The question is which of 15 crystals that contain osmium has a density of 8.97 g/cm³, to within 0.40 g/cm³. The density is calculated for one candidate at a time with UPET at the PET-OMat-S level.

Each candidate's mean atomic mass is known from the outset and appears in the table that follows.

```
candidate    structure  mean atomic mass (u)
OsAs2             Pnnm                   113
Ti8Mn4BeOs3      Pm-3m                    74
Y4MgScOs2         R-3m                   101
Lu3ScOs8          P3m1                   174
YOs2Si2         I4/mmm                   105
HfTiOs2As2        Amm2                   126
Al4FeOs         Pmc2_1                    59
Sr2MnOsO6       P4/mmm                    52
Al4RuOs         Pmc2_1                    67
OsSe2             Pa-3                   116
Ru3OsP8           C2/m                    62
MgNbOs2C4         P4mm                    68
Al8FeRuOs2          Pm                    63
HfOs2         P6_3/mmc                   186
Sc4AlInOs2        Pmmm                    88
```

Earlier results for crystals that contain osmium show that those with a higher mean atomic mass mostly have a higher density, and this guides the choice of candidate.

We begin with Sr2MnOsO6, which gives 6.73 g/cm³.

The next candidate, Ti8Mn4BeOs3, has a higher mean atomic mass, namely 74 u, since the last result was too low. Its value is 8.84 g/cm³.

This is the crystal that was sought, and the search ends after two runs.